So here's the problem: for InCo2Ni (I4/mmm), what biaxial strain in the (001) plane gives a density of 8.974 g/cm³, to within 0.008 g/cm³? We'll work it out with rVV10 calculations in VASP. The set of possible runs is limited to -1.2, 0, +1.2 and +2.4 %.

At 0 %, the first calculation comes out at 9.018 g/cm³.
The value so far is too high. We know that stretching a crystal usually lowers its density, so the next setting should lie on the side that corrects this. That points to +1.2 %, which gives 8.975 g/cm³.
This is close enough to the target of 8.974 g/cm³, and we can stop.